# Looking for a target minimum direct gap among films with (001) faces

The question here is which of 13 films with (001) faces has a minimum direct gap of 0.936 eV, within 0.100 eV. We calculate the minimum direct gap for one candidate at a time with PBE+D3 in CP2K. Here is the mean nearest-neighbour distance of each candidate, taken from earlier calculations.

```json
[
  {"candidate": "SnO2(001)", "crystal structure": "Pa-3", "film": "5.1 Å", "mean nearest-neighbour distance (Å)": 2.0463},
  {"candidate": "CaSe(001)", "crystal structure": "rock salt", "film": "5.9 Å", "mean nearest-neighbour distance (Å)": 2.9392},
  {"candidate": "KI(001)", "crystal structure": "–", "film": "10 Å, K at the surface", "mean nearest-neighbour distance (Å)": 3.4967},
  {"candidate": "MgO(001)", "crystal structure": "–", "film": "8 Å, Mg at the surface", "mean nearest-neighbour distance (Å)": 2.0810},
  {"candidate": "Rb2KI3(001)", "crystal structure": "–", "film": "10 Å, Rb at the surface", "mean nearest-neighbour distance (Å)": 3.4961},
  {"candidate": "TeO2(001)", "crystal structure": "P4_32_12", "film": "5.6 Å", "mean nearest-neighbour distance (Å)": 1.9602},
  {"candidate": "SrCO3(001)", "crystal structure": "Pnma", "film": "12.7 Å", "mean nearest-neighbour distance (Å)": 1.5561},
  {"candidate": "MgCdO2(001)", "crystal structure": "–", "film": "8 Å, Cd at the surface", "mean nearest-neighbour distance (Å)": 2.0936},
  {"candidate": "GeO2(001)", "crystal structure": "P4_12_12", "film": "7.2 Å", "mean nearest-neighbour distance (Å)": 1.7280},
  {"candidate": "Cs2KI3(001)", "crystal structure": "–", "film": "10 Å, Cs at the surface", "mean nearest-neighbour distance (Å)": 3.5204},
  {"candidate": "KF(001)", "crystal structure": "rock salt", "film": "8.1 Å", "mean nearest-neighbour distance (Å)": 2.6924},
  {"candidate": "AlNO4(001)", "crystal structure": "P2_1", "film": "7.9 Å", "mean nearest-neighbour distance (Å)": 1.4011},
  {"candidate": "MgZnO2(001)", "crystal structure": "–", "film": "8 Å, Zn at the surface", "mean nearest-neighbour distance (Å)": 2.0810}
]
```

The choice is guided by a trend seen in earlier results for films with (001) faces: the ones with a larger mean nearest-neighbour distance mostly have a larger minimum direct gap. Our first calculation is for CaSe(001). The result is 2.598 eV. To bring the value down, we choose a crystal with a smaller mean nearest-neighbour distance, namely SnO2(001) (2.0463 Å). The result is 0.912 eV. The result falls inside the tolerance, so this crystal is the one we were after.